### Progress on matching a set ionisation energy among films with (11-20) faces

We have been working through 12 films with (11-20) faces to find one with an ionisation energy of 7.52 eV, within 0.10 eV, by calculating the ionisation energy of each candidate in turn with HSEsol in the unnamed code. The structures used here were relaxed beforehand with PBE. For each of the candidates, the band gap is available from previous calculations, as shown below.

```
candidate            crystal structure                     film  band gap (eV)
MgZn2O3(11-20)                    P3m1                    6.5 Å          3.364
Si3Sn(11-20)                       R3m         10.2 Å, H-capped          1.537
ScInN2(11-20)                        –   7 Å, Sc at the surface          2.272
AlInCu2O4(11-20)                 P-3m1                    6.2 Å          1.679
CsKPtBr3Cl3(11-20)                 R3m                   11.2 Å          2.756
SnPb4Te2Se3(11-20)                 R3m                    8.9 Å          1.429
AlInO3(11-20)                      R3m                    6.6 Å          3.001
HgZnTe2(11-20)                     R3m                   11.3 Å          1.468
Si2GeSn(11-20)                    P3m1         10.3 Å, H-capped          1.595
Li5Ga5Te8Se2(11-20)                  –  11 Å, Se at the surface          1.428
Li5Ga5Te8S2(11-20)                   –   11 Å, S at the surface          1.478
ZnAlInO4(11-20)                    R3m                    8.2 Å          3.103
```

Since earlier work on films with (11-20) faces found that a larger band gap usually accompanies a higher ionisation energy, the candidates were chosen with this in mind.

For Li5Ga5Te8S2(11-20), the first candidate, the ionisation energy turned out to be 5.74 eV. The result was too low. We therefore chose a candidate with a larger band gap, CsKPtBr3Cl3(11-20) with 2.756 eV, and obtained 7.49 eV. With this result the sought crystal had been found, and no further candidates were examined.